Here the biaxial strain in the (0001) plane is varied until the calculated strain normal to the plane of MgZn2Cd3S6 (P3m1) lies within 0.20 % of 1.50 %. All runs use PET-OMat-S+D3(BJ) in UPET 0.3.1. The available settings are -2, -1, +1 and +2 %, and runs at any other setting are not possible.

At +2 %, the starting point, the result is -1.55 %. It is known that a crystal that is stretched in a plane usually gets thinner across it. With the value so far too low, the workflow continues on the side this indicates and calculates -1 %, which yields 0.80 %.

A straight line through the last two runs reaches the target at about -1.9 %. The nearest available setting is -2 %, which gives 1.60 %. With this, the target of 1.50 % is met within the tolerance, and no further runs are needed.